Using the chgnet package with CHGNet 0.3.0, runs at several values of the pressure are made until the volume per atom of CaTi2GeO6 (Fm-3m) is within 0.030 Å³ of 11.293 Å³. Runs are available only at the following settings: 0, 3, 6 and 9 GPa.

A first run at 0 GPa yields 11.648 Å³. So far the result is too high. It is known that pressure lowers the volume per atom, which points the search toward 6 GPa. That run gives 11.283 Å³. That is within the tolerance, so the search ends here. An interpolation between the runs puts the point of exactly 11.293 Å³ at about 5.84 GPa.